## Pressure as a control parameter for the volume per atom of AlBN2 (Amm2)

The volume per atom of AlBN2 (Amm2) was calculated with MACE 0.3.16 at the MACE-MPA-0+D3(BJ) level for several values of the pressure, until a value of 9.786 Å³ was reached within 0.040 Å³. No runs are possible at settings other than 0, 2, 4 and 6 GPa.

The first calculation, performed at 0 GPa, yielded 10.472 Å³. The value obtained so far was too high. Since pressure lowers the volume per atom, the search moved to 4 GPa, which gave 9.814 Å³. The target of 9.786 Å³ is thus met within the tolerance, and the search was concluded after two runs.